Which share of Te replaced by Se gives In2TeS4 (I4/m) the wanted lattice parameter c

Finding the share of Te replaced by Se at which the lattice parameter c of In2TeS4 (I4/m) is 6.8348 Å, within 0.0002 Å, took several PET-OMat-S calculations in UPET 0.3.1, which I describe below. The settings open to us are 0, 33.3, 66.7 and 100 %, and no other values can be run.

I started at 100 % and got 6.8416 Å.

Because the run at the end of the range already gave too high a value, the remaining candidates all lay on one side of it. Of those, 66.7 % was next, and it gave 6.8348 Å.

Since this lies within the tolerance, the search was complete after two runs.